Using PET-MAD-S 1.6 in UPET, we vary the pressure for CaGa2 (P6_3/mmc) until its volume per atom comes to 21.19 Å³, within 0.04 Å³. Only the settings 0, 0.5, 1 and 2 GPa are available for runs.

The search begins with a run at 0.5 GPa, which gives 20.98 Å³.

So far the result is too low, and pressure lowers the volume per atom. That points to 0 GPa as the next setting. It gives 21.20 Å³.

This is within the tolerance, so the search ends here.

Interpolation between the runs gives about 0.023 GPa for exactly 21.19 Å³.